I search for the biaxial strain in the (001) plane that brings the mean nearest-neighbour distance of Zn2Cd3Hg3Se8 (Cmm2) to 2.5425 Å ± 0.0006 Å, calculating with r2SCAN in the unnamed plane-wave code. The settings I can compute are limited to 0, +0.8, +1.6 and +2.4 %.

Run one, at +2.4 %: 2.5554 Å. Result so far: too high. It is known that stretching a crystal usually moves its atoms apart, which points to +1.6 %. That run gives 2.5511 Å. A linear estimate from the two latest runs gives about 0.00 %. The closest setting I can use is 0 %. It gives 2.5427 Å. This meets the target within the tolerance, which ends the search after three runs.